**Lattice parameter a of NiRu3 (Immm) as a function of pressure**

The aim is to find the pressure at which the lattice parameter a of NiRu3 (Immm) reaches 2.7490 Å, within 0.0005 Å. This is determined by calculations with vdW-DF-cx in SIESTA. Calculations can be carried out only at the following settings: 0, 1.5, 3 and 4.5 GPa.

The initial run is made at 0 GPa and gives 2.7594 Å. At this stage the result was too high. It is known that pressure usually shortens the lattice parameters. Accordingly, the search moved to 3 GPa, where the calculated value was 2.7524 Å. A linear estimate from the last two runs places the target near 4.5 GPa. The closest available setting is 4.5 GPa, which gives 2.7490 Å. This satisfies the tolerance. In total the search comprised three runs.

A complete list of the runs, in the order in which they were made, is given in the table below.

```
pressure (GPa)   a (Å)
0               2.7594
3               2.7524
4.5             2.7490
```